We want the biaxial strain in the (001) plane at which the density of CsPbI3 (P4/mbm) comes to 4.571 g/cm³, give or take 0.010 g/cm³, and we are finding it with PBE in VASP. Only -2, -1, 0, +1 and +2 % are open to us as settings for the runs.

The first run, at 0 %, gives 4.707 g/cm³. So far the result is too high. Since stretching a crystal usually lowers its density, we moved to +2 % next, and that gave 4.565 g/cm³. With that inside the tolerance, we can stop. The search used two runs altogether. By interpolation between the runs, exactly 4.571 g/cm³ lies at about +1.92 %.